Target: a mean nearest-neighbour distance of 2.65 Å (tolerance 0.01 Å) for RbIn2AgBr8 (P-1), adjusted through the pressure. Method: PBEsol, VASP 6.6.1. The computed settings are restricted to 0, 1, 2 and 4 GPa.

Starting at 0 GPa, the calculation gives 2.70 Å. It is known that pressure usually brings the atoms closer together. As the value so far is too high, the next run used 2 GPa and yielded 2.67 Å.

Drawing a straight line through the last two points places the target at about 3.3 GPa. The run at 4 GPa, the nearest available setting, gives 2.65 Å. This value lies within the tolerance of the target, and the search stops here.

Table of all runs, in order of execution:

```
pressure (GPa)  mean nearest-neighbour distance (Å)
0                                              2.70
2                                              2.67
4                                              2.65
```